We require a crystal, from 12 films that contain oxygen, whose ionisation energy is 7.22 eV (tolerance 0.20 eV). Each candidate is calculated in turn with the unnamed code at the HSE03 level. Before these calculations, all structures had been relaxed using PBEsol. Values of band gap from earlier calculations are available for all candidates and are given here.

\begin{tabular}{lrrr}
\hline
candidate & crystal structure & film & band gap (eV) \\
\hline
ZnCdO2(11-20) & P3m1 & 10.1 Å & 1.83 \\
Li2NbBiO6(11-20) & R-3 & 7.8 Å & 2.20 \\
SiGeO4(010) & Cmmm & 6.1 Å & 4.09 \\
Y2Hf2O7(010) & C2/m & 4.7 Å & 4.24 \\
Ta2O5(010) & Cmmm & 6.5 Å & 3.15 \\
MgZn2CuO4(110) & – & 8 Å, Mg at the surface & 2.78 \\
ZrTiO4(100) & Pmn2\_1 & 3.9 Å & 5.66 \\
Y2Si2O7(110) & C2/m & 10.7 Å & 5.57 \\
ZrSeO(001) & P2\_13 & 8.7 Å & 2.13 \\
SnO2(010) & Pbca & 4.8 Å & 3.70 \\
Li10V3Al5Co2O20(100) & – & 10 Å, Co at the surface & 0.38 \\
NbVO5(010) & Cm & 5.5 Å & 2.92 \\
\hline
\end{tabular}

In films that contain oxygen, earlier calculations show the ionisation energy tending to be higher when the band gap is larger. Candidates are chosen with this in mind. The first candidate is Y2Hf2O7(010), with an ionisation energy of 5.92 eV. Next comes Y2Si2O7(110), chosen for its larger band gap of 5.57 eV because the last result was too low, and it yields 7.25 eV. That is within tolerance. Y2Si2O7(110) gives 7.25 eV against a target of 7.22 eV, found in two runs.